We wish to identify which of 11 crystals that contain boron comes within 0.100 eV of a band gap of 3.020 eV. Each candidate is calculated separately in Quantum ESPRESSO with LDA. The crystal structures used here had previously been relaxed with PBEsol.

The table below gives the mean atomic mass of each candidate, which is known in advance.

```
candidate	structure	mean atomic mass (u)
Sc3TlB	Pm-3m	70.0
FeCoB2	I-4m2	34.1
AlGaB2N4	Amm2	21.8
TaMo2B6	P6/mmm	48.6
AlBN2	R3m	16.5
AlBAs2	P-4m2	46.9
Al2BAs3	P3m1	48.3
FeNiB2	Imma	34.0
FeCo3B4	Pm	34.5
AlBSbAs	R3m	58.6
Al2GaB3N6	P31m	20.0
```

For crystals that contain boron, earlier results suggest a simple rule: where the mean atomic mass is higher, the band gap is mostly smaller. We let this rule guide the search. Our starting candidate is TaMo2B6, whose band gap is found to be 0.000 eV. This is too low, so we next choose a crystal with a lower mean atomic mass: AlBN2, whose mean atomic mass is 16.5 u. It gives 3.046 eV. This crystal meets the target within the tolerance, which concludes the search.